### Searching crystals that contain beryllium for a set density

Which of 13 crystals that contain beryllium had a density of 9.13 g/cm³, within 0.30 g/cm³? We calculated one candidate after another with optB88-vdW in SIESTA. Each candidate's mean atomic mass, known beforehand, is listed here.

| candidate | structure | mean atomic mass (u) |
|---|---|---|
| BeNi | CsCl type | 33.85 |
| Be2CdHgS4 | P3m1 | 57.41 |
| BeSiP2 | P-6m2 | 24.76 |
| La2BeP2Te | P-6m2 | 79.40 |
| BeAg4O6 | R-3m | 48.77 |
| BeS | zinc blende | 20.54 |
| BeSiN2 | P-6m2 | 16.28 |
| ZnBeO2 | P3m1 | 26.60 |
| BeAu4O6 | R-3m | 81.17 |
| BeAgPt2 | Heusler | 126.76 |
| Be4SeS3 | P-43m | 26.40 |
| ZnBeO2 | Pmn2_1 | 26.60 |
| BeSe | zinc blende | 43.99 |

We relied on a trend seen earlier for crystals that contain beryllium, where those with a higher mean atomic mass mostly also had a higher density.

1. For the first candidate, BeSiP2, the density came out as 2.41 g/cm³.
2. Too low: the next choice was BeAu4O6, whose mean atomic mass was higher at 81.17 u. The result was 9.01 g/cm³.

That matched the target of 9.13 g/cm³, so the search stopped after two runs.